Search over pressure for the target maximum zone-centre phonon frequency without LO shift of OsAsP (Pmn2_1)

The goal is the pressure that brings the maximum zone-centre phonon frequency without LO shift of OsAsP (Pmn2_1) to 490.9 cm⁻¹, with a tolerance of 1.0 cm⁻¹. The runs use PBE in VASP 6.6.1. The available runs cover 0, 2, 4, 6 and 8 GPa and no other settings.

Starting at 0 GPa, the calculation gives 464.7 cm⁻¹. The opening run at the extreme setting falls short of the target. This leaves settings on one side only, and 2 GPa comes next, with a result of 471.9 cm⁻¹.

A straight line through the last two runs reaches the target at about 7.3 GPa. The nearest available setting is 8 GPa, which gives 491.5 cm⁻¹. With the result inside the tolerance around the target of 490.9 cm⁻¹, the search finishes after three runs.